Which of these 9 films that contain arsenic has an ionisation energy of 4.59 eV? We accept anything within 0.04 eV and check candidates one by one with optB88-vdW calculations in SIESTA. One thing to keep in mind is that the structures were relaxed with PBE before these calculations were done.

Each candidate's band gap is already known from earlier calculations, and the table collects them:

| candidate | crystal structure | film | band gap (eV) |
|---|---|---|---|
| In2AsP(110) | I-42d | 8.6 Å | 1.033 |
| BaGa2As2(010) | P2_1/c | 20.2 Å | 0.668 |
| In2SbAs(100) | P-4m2 | 6.8 Å | 0.347 |
| AlGa2As3(010) | Imm2 | 18.3 Å | 1.035 |
| GaInAs2(11-20) | P3m1 | 6.3 Å | 0.898 |
| Ga2SbAs(11-20) | R3m | 4.2 Å | 1.230 |
| AlGa2SbAs2(11-20) | P3m1 | 4.2 Å | 1.551 |
| AlGa2As2N(010) | Imm2 | 3.8 Å | 0.852 |
| SrZn2As2(11-20) | P-3m1 | 8.5 Å | 0.919 |

We can use a trend from earlier results: among films that contain arsenic, the band gap and the ionisation energy mostly rise together. So when the ionisation energy should be higher, we pick a candidate whose band gap is larger.

We start with AlGa2SbAs2(11-20), and its ionisation energy comes out as 5.21 eV. The result exceeds the target, so a smaller band gap is needed. AlGa2As3(010) has 1.035 eV and gives 5.19 eV. The result exceeds the target. The next choice, BaGa2As2(010), has a smaller band gap of 0.668 eV and gives 4.24 eV. Linearly, the last two results point to a band gap near 0.803 eV. The closest candidate still open is AlGa2As2N(010) at 0.852 eV, which gives 4.58 eV. So AlGa2As2N(010) is our crystal, with 4.58 eV, close enough to 4.59 eV. We needed four runs.